## Setting the strain normal to the plane of LaSmSb2Te2 (P4mm) by means of the biaxial strain in the (100) plane

At what biaxial strain in the (100) plane does the strain normal to the plane of LaSmSb2Te2 (P4mm) come to -0.95 %, within 0.10 %? Calculations with PBEsol in VASP provide the answer. Only a fixed set of settings could be run, namely -1.5, -0.75, +0.75 and +1.5 %.

A first run at -1.5 % resulted in 1.30 %.
The last result was too high, and because a crystal that is stretched in a plane usually gets thinner across it, the following run used +0.75 %. It returned -0.61 %.
According to a linear estimate, the target lies at about +1.15 %. The run at +1.5 %, as close to this as the settings allow, gave -1.20 %.
The search ended without a match. The target of -0.95 % falls between the results for the neighbouring settings +0.75 % and +1.5 %, but both lie outside the tolerance. I report +1.5 % as the closest, at -1.20 %, and linear interpolation places the target near +1.18 %.

For reference, every run mentioned in this article appears in the table below, in the sequence in which it was made.

| strain (%) | normal strain (%) |
|---|---|
| -1.5 | 1.30 |
| 0.75 | -0.61 |
| 1.5 | -1.20 |